Se2C (rutile): finding the pressure that gives the wanted minimum optical phonon frequency

At what pressure does the minimum optical phonon frequency of Se2C (rutile) reach 62.24 cm⁻¹, within 1.00 cm⁻¹? We answer this with r2SCAN+rVV10 calculations in VASP 6.6.1. Keep the available settings in mind. They are 0, 1.5, 3, 4.5 and 6 GPa, and nothing in between.

At 0 GPa, the first run gives 33.89 cm⁻¹. Since the first setting was at the end of the list and gave a value that is too low, the remaining settings all lie on one side. We take 1.5 GPa. The result is 47.70 cm⁻¹.

A straight line through the last two runs reaches the target at about 3.1 GPa. The nearest available setting is 3 GPa. It gives 56.08 cm⁻¹. From the last two runs, a linear estimate puts the target at about 4.1 GPa. We take 4.5 GPa, the closest available. It gives 61.83 cm⁻¹. That is within the tolerance, so the search stops here.